Finding the biaxial strain in the (0001) plane at which ZnHgS2 (R3m) reaches a wanted volume per atom

At which biaxial strain in the (0001) plane does the volume per atom of ZnHgS2 (R3m) reach 23.86 Å³, within 0.06 Å³? We answer this with PET-OMat-S calculations in UPET. Runs can be performed at 0, +1, +2 and +3 %, but not at any intermediate setting.

We start at +2 %, which gives 24.06 Å³.

Because stretching a crystal usually gives it more volume, a value that is too high points toward 0 %. That run gives 23.42 Å³.

By a linear estimate the target lies near +1.4 %. The nearest setting we can use is +1 %, which gives 23.74 Å³.

The target of 23.86 Å³ lies between the results for +1 % and +2 %, which are neighbouring settings, but neither is within the tolerance. The closest is +1 %, with 23.74 Å³. A straight line between the two results reaches the target at about +1.4 %.